The question here is the biaxial strain in the (0001) plane at which the mean nearest-neighbour distance of GaN (wurtzite) comes to 1.974 Å, within 0.001 Å. It is answered by calculations with PBE in CP2K 2026.2. Calculations can be done at -1, -0.5, 0, +0.5 and +1 % and at no other setting.

At −0.5 %, the first run gives 1.968 Å. It is known that stretching a crystal usually moves its atoms apart. With the current value too low, the search continues at 0 %, which yields 1.974 Å. The result lies close enough to 1.974 Å, so the search stops after two runs.